# A target mean nearest-neighbour distance among crystals that contain copper

Which of 11 crystals that contain copper has a mean nearest-neighbour distance of 2.664 Å, within 0.020 Å? To find out, I calculated the mean nearest-neighbour distance with LDA in SIESTA for one candidate after another.

Here are the candidates with their mean atomic mass, which I had before the search.

\begin{tabular}{lr}
\hline
candidate & mean atomic mass (u) \\
\hline
CuO2 (rutile) & 32 \\
Cu3PS4 (I-42m) & 44 \\
Zn4Ni3Cu (I4/mmm) & 63 \\
Ni4CuAgSn2 (P4/mmm) & 80 \\
CuAg5Sn6 (P-3m1) & 110 \\
ZnCu (CsCl type) & 64 \\
CuBiSCl2 (Cmcm) & 75 \\
InCuO2 (R3m) & 53 \\
InCuPd2 (P3m1) & 98 \\
Ga4Cu4Se5S3 (P3m1) & 64 \\
NiCu2Sn (Pm) & 76 \\
\hline
\end{tabular}

Among crystals that contain copper, the earlier calculations mostly pair a higher mean atomic mass with a larger mean nearest-neighbour distance. I applied this rule only to crystals that contain copper when choosing the next candidate.

First I calculated Ni4CuAgSn2 and got 2.556 Å. The result was below the target, so the next run was InCuPd2, with its higher mean atomic mass of 98 u. It gave 2.635 Å. A straight line through the last two results puts the target at a mean atomic mass of about 105 u. Of the candidates left, CuAg5Sn6 comes nearest with 110 u, and it gave 2.718 Å. The search ended with no crystal found. From the rule I followed and the values collected so far, I expected the mean atomic mass of the wanted crystal to fall between 98 u and 110 u. No candidate left untried has a mean atomic mass in that interval. Of the crystals I did compute, InCuPd2 came closest, with 2.635 Å.